Finding a prescribed net spin moment per atom within crystals of space group Fm-3m

The task is to find, among 15 crystals of space group Fm-3m, a crystal whose net spin moment per atom is 0.467 μB, with a tolerance of 0.040 μB. Each candidate is calculated in turn using WC in FLEUR. The calculations use structures that had previously been relaxed with PBE. The following table shows the density of states near the Fermi level of the candidates, as found in earlier calculations.

| candidate | DOS within 0.2 eV of the Fermi level (states/eV per atom) |
|---|---|
| Sr2MgReO6 | 0.39 |
| Ni7Cu | 1.43 |
| Ba2LaIrO6 | 0.39 |
| Ba2CdOsO6 | 0.50 |
| Mg7Mn | 0.68 |
| CoPb2TeO6 | 0.65 |
| Sr2OsGeO6 | 0.42 |
| Ba2TaRuO6 | 0.36 |
| NaNdZr2O6 | 1.77 |
| CoCu3 | 1.48 |
| Fe3Si | 0.81 |
| AlFe3 | 0.91 |
| Sr2ZnReO6 | 0.42 |
| Ba2ZnOsO6 | 0.48 |
| Ni7Pd | 1.68 |

Earlier results for crystals of space group Fm-3m show that those with a higher density of states near the Fermi level mostly have a larger net spin moment per atom. This guides the choice of the next candidate.

We start with Sr2OsGeO6. Its net spin moment per atom is 0.198 μB. Since the value falls short of the target, the next candidate should have a higher density of states near the Fermi level. This is Fe3Si, at 0.81 states/eV per atom, which yields 1.214 μB. Assuming a straight line through the last two results gives an estimated density of states near the Fermi level of 0.52 states/eV per atom. Of the candidates still open, Ba2CdOsO6, with 0.50 states/eV per atom, is closest. It gives 0.200 μB. The last two results, taken on a straight line, point to a density of states near the Fermi level of about 0.58 states/eV per atom. We therefore take CoPb2TeO6, whose density of states near the Fermi level of 0.65 states/eV per atom is nearest, and obtain 0.300 μB. The result is below the target. We therefore move to a higher density of states near the Fermi level and take Mg7Mn (0.68 states/eV per atom), which gives 0.450 μB. Since this agrees with 0.467 μB, the crystal sought has been found, after five runs.